We searched 11 tin-doped crystals that contain phosphorus for a change in volume per atom of 1.7 % (tolerance 0.1 %), calculating one candidate after another with MACE-MPA-0+D3(BJ) in MACE.

The distance to the site's neighbours of each candidate is already known from earlier calculations:

| candidate | crystal structure | defect | mean distance to neighbours (Å) |
|---|---|---|---|
| Na3InP2O8 | C2/m | Sn-doped, cell of 56 atoms | 1.95 |
| CdGeP2 | I-42d | Sn-doped, cell of 32 atoms | 2.51 |
| AlBPN | P3m1 | Sn-doped, cell of 36 atoms | 2.12 |
| Al2Ga2AsP3 | Fmm2 | Sn-doped, cell of 32 atoms | 2.54 |
| Al3As2P | I-4m2 | Sn-doped, cell of 30 atoms | 2.60 |
| AlGaInP3 | P3m1 | Sn-doped, cell of 24 atoms | 2.52 |
| LiZnPS4 | I-4 | Sn-doped, cell of 35 atoms | 2.39 |
| AlGa5AsP5 | Pm | Sn-doped, cell of 24 atoms | 2.52 |
| AlGa2SbP2 | P3m1 | Sn-doped, cell of 24 atoms | 2.58 |
| BeCdGe2P4 | I-4 | Sn-doped, cell of 40 atoms | 2.53 |
| Al4Sb2AsP | Pm | Sn-doped, cell of 32 atoms | 2.63 |

Going by earlier results for tin-doped crystals that contain phosphorus, candidates with a larger distance to the site's neighbours should mostly have a smaller change in volume per atom, so the choice is made on that basis.

Starting with Sn-doped LiZnPS4, we obtain 3.0 %.

The value is too high, so the next candidate, Sn-doped Al4Sb2AsP, has a larger distance to the site's neighbours (2.63 Å). It yields 0.3 %.

A linear estimate from the last two points suggests a distance to the site's neighbours near 2.51 Å. The closest remaining candidate is Sn-doped CdGeP2, at 2.51 Å, giving 1.7 %.

This is the crystal sought, so the search ends here.